Consider 12 crystals of space group R-3 that contain oxygen. Using PBEsol in Quantum ESPRESSO 7.5, we calculate the effective electron mass candidate by candidate until one reaches 0.564 mₑ within 0.060 mₑ.

Earlier calculations give the band gap of each candidate, as listed in the table below.

| candidate | band gap (eV) |
|---|---|
| La2AlGaO6 | 4.307 |
| SnPbBi2O6 | 1.574 |
| CaCdC2O6 | 3.536 |
| Na8HfO6 | 2.615 |
| ZrAg2WO6 | 1.360 |
| HfAg2MoO6 | 0.899 |
| MgZrB2O6 | 4.298 |
| CaMgSi2O6 | 5.276 |
| SnPbB2O6 | 3.252 |
| MgSnO3 | 2.693 |
| AlGaIn2O6 | 1.948 |
| NaTaO3 | 4.695 |

For crystals of space group R-3 that contain oxygen, earlier results indicate that band gap and effective electron mass mostly rise together: those with a larger band gap tend to have a larger effective electron mass. We let this steer the search.

Beginning with AlGaIn2O6, we find 0.230 mₑ. This is too low, so we turn to a crystal with a larger band gap: Na8HfO6, whose band gap is 2.615 eV. It gives 0.366 mₑ. Joining the last two results by a straight line, we expect the target near a band gap of 3.586 eV. The closest remaining candidate is CaCdC2O6, at 3.536 eV, which yields 0.856 mₑ. The straight line through the two latest results meets the target at a band gap of about 2.987 eV. Among the remaining crystals SnPbB2O6, with 3.252 eV, is closest, and its result is 0.507 mₑ. The result meets the condition, so this is the crystal sought, found after four runs.